From 11 films with (010) faces, a crystal is to be identified whose electron affinity is 4.910 eV, within 0.100 eV. The electron affinity is obtained one candidate at a time from PBE calculations in SIESTA. The geometries used here come from a relaxation carried out beforehand with PBEsol.

Earlier calculations provide the band gap for every candidate, as shown below.

```
candidate,crystal structure,film,band gap (eV)
Cu2SnS3(010),Cc,17.1 Å,0.2
SiGe(010),Imm2,"19.4 Å, H-capped",0.4
AlGa4SbAs4(010),Cm,6.1 Å,0.2
Na2PbO2(010),P2_12_12_1,13.5 Å,2.2
Al2Ga3AsP4(010),Cm,7.8 Å,1.2
BaCSNCl(010),P2_1/m,6.9 Å,3.9
YScN2(010),C2/m,8.3 Å,0.3
GaInAs2(010),Cm,6.2 Å,0.4
PtI2(010),P2_1/c,8.5 Å,0.6
MnSbS2Br(010),C2/m,3.8 Å,1.1
LiAsSe2(010),Cc,5.4 Å,1.0
```

The choice is guided by earlier results for films with (010) faces: where the band gap is larger, the electron affinity mostly takes a smaller value.

The search begins with Al2Ga3AsP4(010). Its electron affinity is calculated to be 4.114 eV. Since the value is too low, a candidate with a smaller band gap is chosen, namely PtI2(010) (0.6 eV). The calculation gives 4.879 eV. This crystal is therefore the one sought, and the search ends.